For TaSiC2 (P3m1), I searched for the biaxial strain in the (0001) plane that brings the strain normal to the plane to -0.57 % ± 0.10 %. All runs used PBEsol in VASP. Only the settings -1.6, -0.8, +0.8 and +1.6 % are open to me for calculations.

I began with a run at -0.8 %, which gave 0.56 %. The last value was too high. Because a crystal that is stretched in a plane usually gets thinner across it, I chose +1.6 % for the next run, and it gave -1.16 %. From a straight line through the last two runs I expected the target near +0.78 %. The run at +0.8 %, the nearest setting, gave -0.57 %. With -0.57 % at +0.8 %, the target of -0.57 % is met after three runs.